This section finds the biaxial strain in the (010) plane that gives NbWCN (Pmm2) a volume per atom of 10.11 Å³. The tolerance is 0.03 Å³. PBEsol calculations in the unnamed code are used. The choice of setting is limited to -4.5, -3, -1.5 and 0 %.

A first calculation at 0 % yields 10.52 Å³.

So far the value is too high. We know that stretching a crystal usually gives it more volume. The search therefore moves to -1.5 % and obtains 10.30 Å³.

A straight line through the last two runs reaches the target at about -2.8 %. The nearest available setting is -3 %. It gives 10.10 Å³.

This is within the tolerance, so the search ends.